This entry determines the strain along [100] under uniaxial stress at which Cr2Ag6BrClO8 (P4mm) attains a mean nearest-neighbour distance of 1.9771 Å, within a tolerance of 0.0010 Å. The calculations use LDA and were run in VASP. Calculations can be performed only at the following settings: -3, -2, -1 and 0 %.

The search begins at 0 %, where the value obtained is 1.9962 Å. The value obtained so far is too high. Since stretching a crystal usually moves its atoms apart, the next run is made at -2 %, which gives 1.9824 Å. Drawing a straight line through the two most recent results, one expects the target at roughly -2.8 %. At -3 %, the nearest setting to this, the value is 1.9767 Å. This value lies within the tolerance, so no further runs are needed.